We look for the strain along [0001] under uniaxial stress that gives ZnCoO3 (R-3) a transverse strain of 0.277 %, within 0.030 %. Each run is a PBEsol calculation in VASP. You can run the calculation at -1, -0.5, +0.5 and +1 %, but at no other setting.

We start at -0.5 %. The result is 0.133 %. With -1 % we get 0.268 %. We chose this setting because the last value was too low and a crystal that is stretched in one direction usually shrinks across it. This lies within the tolerance. The search took two runs.